The aim here is to identify, among 9 crystals of three elements, a crystal whose maximum zone-centre phonon frequency without LO shift equals 410 cm⁻¹ within 20 cm⁻¹. Candidates are calculated one after another with PBEsol in the unnamed plane-wave code.

For each candidate, the volume per atom has been determined in earlier calculations. These values are collected below.

| candidate | structure | volume per atom (Å³) |
|---|---|---|
| MgSiN2 | I-42d | 10.61 |
| Ge2SnN4 | Imma | 11.04 |
| HfCdO3 | R-3 | 13.00 |
| Fe4Co3Pd | Im-3m | 11.67 |
| AlInP2 | R3m | 22.81 |
| AlCu2W | P4/mmm | 12.99 |
| ZrTa4C5 | C2/m | 11.24 |
| AlIn3N4 | Cm | 14.11 |
| YGaO3 | R-3c | 10.91 |

Previous results for crystals of three elements indicate that the maximum zone-centre phonon frequency without LO shift is mostly lower where the volume per atom is larger. This relation informs the selection.

The search begins with ZrTa4C5, whose maximum zone-centre phonon frequency without LO shift is calculated to be 652 cm⁻¹. To lower the result, the search moves to a larger volume per atom, selecting AlIn3N4 (14.11 Å³). The value obtained is 630 cm⁻¹. The result lies above the target. A candidate with a larger volume per atom is therefore selected, namely AlInP2, at 22.81 Å³, and its calculation yields 418 cm⁻¹. With this value, the crystal meets the target of 410 cm⁻¹ and the search is complete after three runs.